Out of 9 crystals of space group Imma, we want one whose Drude plasma energy comes to 3.762 eV, with a tolerance of 0.040 eV. The Drude plasma energy is computed with r2SCAN in the unnamed plane-wave code, one candidate after another.

For each candidate, the volume per atom is known from previous calculations:

| candidate | volume per atom (Å³) |
|---|---|
| TiAlCu | 14.5 |
| TiMoN | 12.0 |
| VMoN | 11.2 |
| AlCuW | 13.3 |
| WMoN | 12.1 |
| BaIn2 | 32.6 |
| AlCuMo | 13.5 |
| LaIn2 | 28.5 |
| TaAlCu | 14.3 |

Earlier results for crystals of space group Imma show that those with a larger volume per atom mostly have a lower Drude plasma energy. We use this to guide the choice.

For BaIn2, the first crystal we try, the result is 2.116 eV.

We are below the target. The next crystal, TiAlCu, has a smaller volume per atom (14.5 Å³) and gives 3.788 eV.

With this result, the crystal we were after has been found.